A search among crystals that contain lithium for a chosen shear modulus

We looked for a crystal with a shear modulus of 23 GPa, within 1 GPa, among 10 crystals that contain lithium. Each candidate was calculated in turn with PET-MAD-S 1.6 in UPET. Values of the volume per atom, known for each candidate from earlier work, are given in the table below.

| candidate | volume per atom (Å³) |
|---|---|
| BaSrLi2Br6 (P4/mmm) | 27.021 |
| Li2AlPd (F-43m) | 14.060 |
| Li5CdAg6Sn4 (Fmm2) | 18.586 |
| Na3Li2F5 (R-3m) | 10.497 |
| Li2PdPt2SN8 (C2/m) | 10.696 |
| LiPbP (P4_2/mmc) | 26.172 |
| Li4InGe (P-6m2) | 17.041 |
| Cs2LiBi (Cmcm) | 46.183 |
| Li2AlTl (Heusler) | 17.676 |
| Li2Ag3Au3 (P-3m1) | 16.550 |

The selection was guided by earlier results for crystals that contain lithium, in which the shear modulus was mostly lower where the volume per atom was larger.

Starting with Na3Li2F5, the calculation gave 31 GPa. This was too high, so a crystal with a larger volume per atom was taken next: Li2Ag3Au3, whose volume per atom was 16.550 Å³. It gave 22 GPa. This crystal matched the target, and the search was complete after two runs.